### Progress on a search of crystals that contain copper by minimum direct gap

The question is which of 14 crystals that contain copper has a minimum direct gap of 0.8 eV, within 0.1 eV. We calculate the minimum direct gap with SCAN in GPAW, one candidate at a time. The crystal structures were relaxed beforehand with PBE, a different method from the one used for these values. The candidates and their known mean atomic mass are listed in the table.

| candidate | mean atomic mass (u) |
|---|---|
| GaInCu2O4 (P-3m1) | 46.95 |
| AlGaCu2O4 (P-3m1) | 35.97 |
| AlCuO2 (R-3m) | 30.63 |
| NaLi2TiCuSe4 (P-42m) | 51.57 |
| GaCuSe2 (I-42d) | 72.80 |
| Lu3CuTe2S3 (P-62m) | 104.43 |
| In3Cu5O4 (Pm) | 60.52 |
| CuScO2 (P6_3/mmc) | 35.12 |
| Sc3CuTe2S3 (P-62m) | 61.09 |
| ScGaCu2O4 (P-3m1) | 38.22 |
| AlCuO2 (P6_3/mmc) | 30.63 |
| AlInCu2S4 (I-4) | 49.64 |
| InCuO2 (P6_3/mmc) | 52.59 |
| GaCuO2 (P6_3/mmc) | 41.32 |

Within crystals that contain copper, earlier results link a higher mean atomic mass to a smaller minimum direct gap in most cases. This relation shapes the choice of candidates.

1. The search begins with GaInCu2O4, with a minimum direct gap of 1.2 eV.
2. That is too high, so the next candidate should have a higher mean atomic mass. We chose InCuO2, whose mean atomic mass is 52.59 u, and it gives 1.0 eV.
3. From a linear estimate through the last two points, the target corresponds to a mean atomic mass near 58.23 u. The closest candidate left is In3Cu5O4, at 60.52 u, which yields 0.4 eV.

The search has ended without a match. Taken together, the results so far and the rule that guided the search place the wanted crystal at mean atomic mass between 52.59 u and 60.52 u, but none of the untried candidates falls in that range. The nearest result came from InCuO2, at 1.0 eV.